For In2Ag4SnSb (Pmm2), the volume per atom depends on the pressure. Using MACE-MPA-0 in MACE 0.3.16, we search for the pressure that gives 21.295 Å³, within 0.100 Å³. Consider only 0, 1.5, 3, 4.5 and 6 GPa, since runs at any other setting are not possible here.

The first run, at 0 GPa, gives 22.481 Å³.

The current result is too high. It is known that pressure lowers the volume per atom. The search therefore moves to 3 GPa, which gives 21.355 Å³.

The value is accepted. In total, two runs were made.